Finding a target shear modulus among crystals that contain magnesium

We search among 11 crystals that contain magnesium for one with a shear modulus of 27 GPa. A difference of 1 GPa is allowed. Each candidate is calculated in turn with CHGNet 0.3.0 in the chgnet package. We already have the volume per atom for all candidates from earlier calculations. They are listed below.

| candidate | structure | volume per atom (Å³) |
|---|---|---|
| MgZnCd2O4 | R3m | 14.683 |
| LuMg3 | Cu3Au type | 24.610 |
| MgVO3 | cubic perovskite | 10.967 |
| MgSe | rock salt | 20.775 |
| Mg5CoO6 | P3m1 | 12.305 |
| MgZn2O3 | P3m1 | 12.370 |
| MgZr3 | Cu3Au type | 22.560 |
| Mg3CdO4 | Pm | 13.457 |
| MgTaO3 | cubic perovskite | 12.877 |
| MgBe2As2 | P-3m1 | 16.206 |
| MgCd2CoO4 | R3m | 14.539 |

For crystals that contain magnesium, earlier results link volume per atom and shear modulus. Where the volume per atom is larger, the shear modulus is mostly lower. This helps us pick candidates.

1. We start with MgZn2O3. The result is 30 GPa.
2. The value is above the target. Next comes Mg3CdO4, whose volume per atom is larger at 13.457 Å³. The result is 27 GPa.

With this crystal the search is complete.